Tuning the volume per atom of B2PN (P3m1) through the pressure

The question here is which pressure brings the volume per atom of B2PN (P3m1) to 9.74 Å³ within 0.04 Å³, and we address it with r2SCAN+D3(BJ) in VASP. Because the runs could be performed only at 0, 1.5, 3 and 6 GPa, the search for the wanted value is restricted to these settings.

At 6 GPa, the initial run gives 9.22 Å³. The value so far was too low. Because pressure lowers the volume per atom, the next run used 3 GPa, which gave 9.53 Å³.

From the last two runs, a linear estimate puts the target at roughly 1.0 GPa. At 1.5 GPa, the closest setting available, the result is 9.71 Å³. The result falls within the tolerance, which ends the search after three runs.

Taken together, the runs form the sequence shown in the table below, from first to last.

\begin{tabular}{lr}
\hline
pressure (GPa) & volume per atom (Å³) \\
\hline
6 & 9.22 \\
3 & 9.53 \\
1.5 & 9.71 \\
\hline
\end{tabular}